Which of 13 crystals of space group I-4m2 has a density of 6.604 g/cm³, to within 0.100 g/cm³? Candidates are calculated one after another with PBE in CP2K. For all candidates, the mean atomic mass is available in advance, as shown below.

| candidate | mean atomic mass (u) |
|---|---|
| GaGe | 71 |
| LaYV2O8 | 38 |
| AlGa4As5 | 68 |
| TiCoNiSi2 | 44 |
| SnBi2Te2S2 | 122 |
| ZrHfSi2S8 | 49 |
| Hf2SiGeO8 | 49 |
| W4BO | 127 |
| ScGaGeS4 | 45 |
| GaIn4As4N | 84 |
| AlB2N3 | 15 |
| SnSiO4 | 35 |
| GaSb2As2P | 82 |

In earlier results for crystals of space group I-4m2, those with a higher mean atomic mass have, for the most part, a higher density. The selection of candidates takes this into account.

The first candidate is GaGe, whose density comes out as 6.048 g/cm³. Too low. The search turns to GaSb2As2P, whose mean atomic mass of 82 u is higher, and finds 4.720 g/cm³. The result for GaSb2As2P moved away from the target, contrary to the rule of thumb, which shows that the mean atomic mass alone does not decide the outcome. The search continues. With the value too low, GaIn4As4N is chosen next for its higher mean atomic mass of 84 u. The calculation returns 5.481 g/cm³. This lies below the target. With its higher mean atomic mass of 122 u, SnBi2Te2S2 is calculated next and gives 6.571 g/cm³. The deviation from the target is within the tolerance, which identifies this crystal as the one sought.